To find which of 13 crystals of four elements reaches an effective electron mass of 0.32 mₑ within 0.02 mₑ, we ran r2SCAN calculations in VASP, one candidate at a time. Structure relaxation had been done in advance, with PBE. From earlier calculations we had the following values of band gap for the candidates.

| candidate | structure | band gap (eV) |
|---|---|---|
| KYHf2O6 | Fm-3m | 3.07 |
| TaBi2SbO8 | Immm | 0.60 |
| Ba2ZrHfO6 | P4/mmm | 3.81 |
| Pb3TeSeS | P3m1 | 0.86 |
| Na2TaSbO6 | R-3 | 3.23 |
| Mg2Cd3SeS4 | R3m | 1.45 |
| Zn2GeSnO6 | Ima2 | 2.22 |
| Mg4SiSnO8 | C2/m | 3.58 |
| Sc2AlGaN4 | Cm | 1.45 |
| Mg3Cd3SeS5 | P3m1 | 2.11 |
| Al2InP2N | I-4m2 | 0.65 |
| Mg2SiSnO6 | R3 | 4.05 |
| BaCaTi2O6 | P4/mmm | 2.16 |

We used a trend from earlier results for crystals of four elements: those with a larger band gap mostly have a larger effective electron mass.

For Mg2SiSnO6, the first candidate, the result was 0.39 mₑ.

This was too high, so a crystal with a smaller band gap came next: Mg4SiSnO8, whose band gap is 3.58 eV. It gave 0.35 mₑ.

Joining the last two results by a straight line gave a band gap of about 3.23 eV. We took Na2TaSbO6, the nearest remaining candidate at 3.23 eV, and got 0.45 mₑ.

Na2TaSbO6 did not follow the rule of thumb: its result lay further from the target. The band gap was not all that mattered, so we kept going. Since the result was too high, we chose Zn2GeSnO6, with a smaller band gap (2.22 eV). Its result was 0.32 mₑ.

It was within the tolerance, so this crystal was the one sought and the search stopped.